### Looking for the share of Ca replaced by Sr that gives Ca3BiN (Pm-3m) the wanted volume per atom

This search looks for the share of Ca replaced by Sr that brings the volume per atom of Ca3BiN (Pm-3m) to 26.162 Å³ (tolerance 0.200 Å³). Calculations use PBEsol in VASP. The available settings are limited to 0, 33.3, 66.7, 83.3 and 100 %, and the answer must be sought among these.

First run at 100 %: 27.788 Å³.

Since the first run already used an extreme setting and its value was too high, the search can only move one way. 83.3 % is next and gives 26.949 Å³.

Drawing a straight line through the last two points puts the target near 68 %. So next is 66.7 %: 26.165 Å³.

Close enough to 26.162 Å³, so we're done.